Which of the crystals of three elements has the wanted formation energy

Our goal is a formation energy of -2.6416 eV/atom, within 0.1000 eV/atom, among 12 crystals of three elements. We run PBEsol in VASP on one candidate at a time. The table below lists the mean nearest-neighbour distance of each candidate, taken from earlier calculations.

```
candidate         structure  mean nearest-neighbour distance (Å)
MnAgF3     cubic perovskite                               2.2043
MgTiSe3                 R-3                               2.5588
RbTaO3                 C2/m                               2.0864
Zn2SeS                I-42d                               2.3542
ZrHfO4           P2_12_12_1                               2.0899
Ge4PbS5              I4/mmm                               2.5587
InMo3Se3             P6_3/m                               2.6968
TaWMo10              I4/mmm                               2.7173
AgPbAs             P4_2/mmc                               2.6222
TiPdSi2              Pmc2_1                               2.4403
LiSbSe2                P3m1                               2.6403
CdRhGe3                I4mm                               2.5767
```

We can use a trend from earlier results here. For crystals of three elements, those with a larger mean nearest-neighbour distance mostly also have a higher formation energy.

For InMo3Se3, the first crystal we try, the result is -0.4368 eV/atom. Too high. We pick MnAgF3, whose mean nearest-neighbour distance is smaller at 2.2043 Å, and obtain -1.6478 eV/atom. That is too high, so we move to a crystal with a smaller mean nearest-neighbour distance: RbTaO3, at 2.0864 Å. It gives -2.6946 eV/atom. This is the one we were looking for, found after three runs.